Our aim was to tune the biaxial strain in the (0001) plane until the volume per atom of BiSbTeSe2 (R3m) came within 0.04 Å³ of 29.20 Å³. All runs were done in Quantum ESPRESSO with PBE+D3(BJ). The calculations could be done at -1.5, -0.75, 0, +0.75 and +1.5 % only.

At 0 %, the result is 28.81 Å³.

Since stretching a crystal usually gives it more volume and our value was too low, it made sense to try +1.5 % next. That run gave 29.18 Å³. This meets the target of 29.20 Å³ within the tolerance, which ends the search.